Screening of crystals that contain lithium for a target mean nearest-neighbour distance

Target: a mean nearest-neighbour distance of 2.7766 Å, within 0.0400 Å. Candidates: 10 crystals that contain lithium. Method: MACE-MPA-0 in MACE, one candidate per run.

Known values of the mean atomic mass for all candidates are given in the following table.

```
candidate     structure  mean atomic mass (u)
Li6FePb2          P-62m                  56.9
LiZnP2HO7           P-1                  20.6
LiAg          CsCl type                  57.4
LiZn               Cmmm                  36.2
LiPb2IO6          Fm-3m                  64.4
Li2AlRh           F-43m                  35.9
Li2VOsO6             R3                  35.1
Li4ZrHfO6            C2                  32.8
LiAlO2         P6_3/mmc                  16.5
LiAlGe     half-Heusler                  35.5
```

Among crystals that contain lithium, a higher mean atomic mass has mostly been found together with a larger mean nearest-neighbour distance in earlier results. This trend is used to select candidates.

Li4ZrHfO6 is calculated first and gives 2.0904 Å. The result falls short of the target. The next candidate has a higher mean atomic mass: Li6FePb2 (56.9 u), which gives 2.8371 Å. Above target. Next is LiZn, with a lower mean atomic mass (36.2 u). Result: 2.7787 Å. The result matches the target, which identifies this crystal as the one sought and ends the search.